Target: a band gap of 5.7 eV, within 0.2 eV. Candidates: 12 crystals that contain oxygen. Method: RPBE in ABINIT, one candidate per run. Structural relaxation was done in advance, with PBE.

Candidates, with their mean atomic mass as already known:

| candidate | mean atomic mass (u) |
|---|---|
| Si2GeO6 (C2) | 25.0 |
| LiNbO3 (R3c) | 29.6 |
| LiTaO3 (R-3c) | 47.2 |
| LaAlO3 (R-3c) | 42.8 |
| Zr2GeO6 (C2) | 39.0 |
| InBiO3 (R32) | 74.4 |
| SiO2 (P4_12_12) | 20.0 |
| Zr2HfPb3O9 (P4/mmm) | 75.1 |
| BaSnO3 (cubic perovskite) | 60.8 |
| BaZrO3 (cubic perovskite) | 55.3 |
| GaInCu2O4 (P-3m1) | 47.0 |
| Hf2GeO6 (C2) | 58.4 |

Earlier results for crystals that contain oxygen show that those with a higher mean atomic mass mostly have a smaller band gap. This guides the choice of candidates.

Run 1: LaAlO3, with a band gap of 4.1 eV.

The result falls short of the target. Next comes Si2GeO6, whose mean atomic mass is lower at 25.0 u. Result: 4.8 eV.

Below target, so the next candidate is SiO2, with a lower mean atomic mass of 20.0 u. It gives 5.7 eV.

This crystal is the one sought, and the search stops after three runs.